# Finding the right mean nearest-neighbour distance among crystals of three elements

Calculations with PBE in VASP, made one candidate at a time, are used to find which of 13 crystals of three elements reaches a mean nearest-neighbour distance of 1.94 Å, within 0.04 Å. What we do know beforehand is the mean atomic mass of every candidate, as follows.

```
candidate	structure	mean atomic mass (u)
Mn3GeC	Pm-3m	49.89
TiAl2Mo	P3m1	49.45
K2AuBi	F-43m	121.04
NaTi2O3	P-3m1	27.79
TiGeO4	Pmmm	30.75
TiAlN	P31m	29.62
Ni3IrSi4	Pmc2_1	60.08
MgSiP2	R-3m	28.58
CaMg2Sb2	P-3m1	66.44
CrBiO3	P4mm	61.79
Li7InO4	Pmmm	18.95
Si3Ge2C	Pm	40.25
CsMn2P2	I4/mmm	60.95
```

Among crystals of three elements, a higher mean atomic mass has usually gone hand in hand with a larger mean nearest-neighbour distance. That pattern steers the search.

1. We start with TiAlN, which gives 2.04 Å.
2. Since the value is above the target, a crystal with a lower mean atomic mass comes next. NaTi2O3, whose mean atomic mass is 27.79 u, yields 2.15 Å.
3. The result for NaTi2O3 is further from the target than before, against the rule of thumb, which means the mean atomic mass does not tell the whole story. The search goes on regardless. To bring the value down, the next choice has a lower mean atomic mass: Li7InO4, at 18.95 u, giving 1.92 Å.

This is the crystal being sought, so the search ends here.